**Selection from crystals that contain selenium by effective electron mass**

To identify which of 8 crystals that contain selenium has an effective electron mass of 0.125 mₑ, within 0.020 mₑ, candidates are calculated singly with PBE+D2 in Quantum ESPRESSO 7.5. Structural relaxation preceded these calculations and was carried out with PBE+D3(BJ). Previously calculated values of band gap are as follows.

\begin{tabular}{lr}
\hline
candidate & band gap (eV) \\
\hline
In4Se3S (P3m1) & 0.38 \\
MoSe2 (P6\_3/mmc) & 0.73 \\
In2SeS (P-3m1) & 0.55 \\
GaIn3Se3S (P3m1) & 0.47 \\
Al4Se3S (P3m1) & 1.24 \\
Ga4Se3S (P3m1) & 0.93 \\
ScSbTeSe2 (R3m) & 0.50 \\
GaInSe2 (R3m) & 0.33 \\
\hline
\end{tabular}

In earlier results for crystals that contain selenium, the effective electron mass is mostly larger when the band gap is larger. This relation is used to select the next candidate. For GaInSe2, the first candidate, the effective electron mass comes out as 0.073 mₑ. The result is too low. The next candidate, In4Se3S, has a larger band gap (0.38 eV) and gives 0.082 mₑ. Too low. Moving to a larger band gap, the next candidate is GaIn3Se3S (0.47 eV), with a result of 0.090 mₑ. Linear estimation from the last two results places the target near a band gap of 0.86 eV. The closest remaining candidate is Ga4Se3S, at 0.93 eV, which gives 0.136 mₑ. This matches the target within the tolerance, so this crystal is the one sought.